Using r2SCAN in GPAW, we look for the biaxial strain in the (001) plane at which the band gap of HfTi2GeO8 (P2) equals 2.99 eV to within 0.02 eV. Keep in mind that calculations are available only at -1.2, 0, +1.2 and +2.4 %, so the answer has to be one of these settings.

At 0 %, the first calculation yields 3.20 eV.

The value is above the target. With only one point we cannot yet tell the direction, so we try +2.4 %, which gives 3.00 eV. The target is met within the tolerance, and the search is complete.